## Screening crystals of space group P6_3/mmc for a target band gap

Which of 10 crystals of space group P6_3/mmc has a band gap of 3.025 eV within 0.100 eV? The band gap is calculated with HSE06 in VASP 6.6.1, one candidate at a time. All crystal structures were relaxed beforehand with r2SCAN. The table gives the known mean atomic mass of each candidate.

```
candidate	mean atomic mass (u)
ScAlO3	24
MgTe2	93
MgWN2	59
BaPtS3	86
RbCoCl3	50
RbFeCl3	50
ScInO3	42
Hf2PbC	144
BiTe	168
TaInS2	90
```

Since earlier results for crystals of space group P6_3/mmc show that a higher mean atomic mass mostly goes with a smaller band gap, the choice follows this trend.

The first candidate, TaInS2, gives 0.000 eV. A lower mean atomic mass should raise the result, so ScAlO3 (24 u) is calculated next, giving 5.943 eV. A straight line through the last two results puts the target at a mean atomic mass of about 56 u. Of those left, MgWN2 (59 u) comes nearest and gives 1.630 eV. Too low. The next candidate has a lower mean atomic mass: ScInO3, at 42 u, gives 3.548 eV. Too high. The next candidate has a higher mean atomic mass: RbCoCl3, at 50 u, gives 3.064 eV. RbCoCl3 meets the target with 3.064 eV, after five runs.